**Search over pressure for a target volume per atom of Lu2AlAuSe5 (P3m1)**

The aim is to find the pressure at which Lu2AlAuSe5 (P3m1) has a volume per atom of 23.44 Å³ to within 0.05 Å³. Each run is a rev-vdW-DF2 calculation in VASP. Calculations are available only at 0, 0.5, 1 and 2 GPa.

The first run, at 0 GPa, gives 23.74 Å³.

The current value is too high. It is known that pressure lowers the volume per atom. Accordingly, 0.5 GPa comes next and yields 23.47 Å³.

With the result this close to 23.44 Å³, within the tolerance, no further runs are needed. The search took two runs.